## On locating a prescribed change in volume per atom among point defects in crystals that contain molybdenum

Among 10 point defects in crystals that contain molybdenum, a crystal is sought whose change in volume per atom is -1.3 %, to within 0.2 %. For this purpose the change in volume per atom is calculated candidate by candidate with PBE+D3(BJ) using GPAW 26.7.0. The distance to the site's neighbours of each candidate is known from earlier calculations and is listed in the table below.

```
candidate  crystal structure                                           defect  mean distance to neighbours (Å)
VMoSe3S                 P3m1  16.7% P, −1% biaxial strain in the (0001) plane                            2.278
WMoTe2Se2               P3m1                        V-doped, cell of 24 atoms                            2.581
TiMoS4                 P-6m2                       Nb-doped, cell of 24 atoms                            2.432
Mo4Se3S5                  Pm                                           20% Cl                            2.528
TaMoSe4                P-6m2                       As-doped, cell of 24 atoms                            2.545
ZrMoS4                   R3m                       Hf-doped, cell of 24 atoms                            2.513
Mo2Se3S                 P3m1                       Nb-doped, cell of 24 atoms                            2.552
TiMoSeS3                P3m1                       Sb-doped, cell of 24 atoms                            2.923
WMoSe2S2               P-6m2                       Bi-doped, cell of 24 atoms                            2.639
NbMoSe2S2              P-6m2                       Bi-doped, cell of 24 atoms                            2.780
```

Among point defects in crystals that contain molybdenum, earlier results indicate that the change in volume per atom is mostly larger where the distance to the site's neighbours is larger. The candidates are selected with this in mind.

For the first candidate, Bi-doped WMoSe2S2, the calculation gives 5.2 %. The value is too high. The next candidate is therefore VMoSe3S with 16.7% P, whose distance to the site's neighbours is smaller, at 2.278 Å, and for which -5.2 % is obtained. A straight line through the last two results places the target at a distance to the site's neighbours of about 2.413 Å. Of the candidates left, Nb-doped TiMoS4 comes nearest, with 2.432 Å, and it gives 0.4 %. The search closes without a crystal being identified. From the values computed so far and from the guiding rule, a distance to the site's neighbours between 2.278 Å and 2.432 Å is indicated for the sought crystal. No candidate that remains untried lies within this range. The nearest value, 0.4 %, was found for Nb-doped TiMoS4.